We look for a crystal with an effective electron mass of 0.801 mₑ, give or take 0.020 mₑ, among 13 crystals that contain silicon. The calculations use SCAN in GPAW and are done for one candidate at a time. A relaxation with PBEsol preceded these calculations and provided the crystal structures. We start from known values. The band gap of each candidate has been calculated before, and the table shows the results.

```
candidate,structure,band gap (eV)
SiO2,P6_222,6.186
ZnSiN2,P3m1,1.130
YInSi2O7,C2,4.289
BaSi2PbO6,Amm2,3.337
SnSiO4,P2_1/c,2.809
Si3GeO8,C2,5.452
SnSiO4,Cmmm,2.864
Y2Si2O7,C2/m,5.452
SiGeO4,P2_1/c,3.651
Si2GeSnO8,P-1,3.162
LiSi2N3,Cmc2_1,5.744
Si2SnO6,C2,3.979
TiSiO4,Cmmm,1.547
```

Among crystals that contain silicon, a larger band gap mostly goes with a larger effective electron mass, according to earlier results. This helps us choose the next candidate. For the first candidate, Si2SnO6, we obtain an effective electron mass of 0.566 mₑ. The value falls short, which points to a crystal with a larger band gap. For LiSi2N3 (band gap 5.744 eV) the calculation yields 0.790 mₑ. This crystal meets the requirement, and we stop here after two runs.